**Formation energy of crystals of space group Pnma: search for a target value**

Which of 13 crystals of space group Pnma has a formation energy of −2.30 eV/atom, within 0.09 eV/atom? The formation energy is calculated with PBE in Quantum ESPRESSO 7.5, one candidate at a time. For each candidate, the mean nearest-neighbour distance is known from earlier calculations:

```
candidate  mean nearest-neighbour distance (Å)
Pd2Ge                                    2.486
CaCO3                                    1.512
NbCrP                                    2.418
NbMnP                                    2.393
CoMoSi                                   2.354
SrSnO3                                   2.178
CsI3                                     3.194
Pt2Ge                                    2.478
Ni2Ge                                    2.391
ScGaO3                                   2.002
TiSO5                                    1.572
YAlO3                                    1.992
VSO5                                     1.560
```

For crystals of space group Pnma, earlier results link the mean nearest-neighbour distance to the formation energy: where the mean nearest-neighbour distance is larger, the formation energy is mostly higher. The choice of candidates follows this. For CoMoSi, the first candidate, the formation energy comes out as −0.47 eV/atom. Too high, so the search moves to a smaller mean nearest-neighbour distance. CaCO3, with 1.512 Å, gives −2.29 eV/atom. The search ends with this crystal, which meets the target of −2.30 eV/atom after two runs.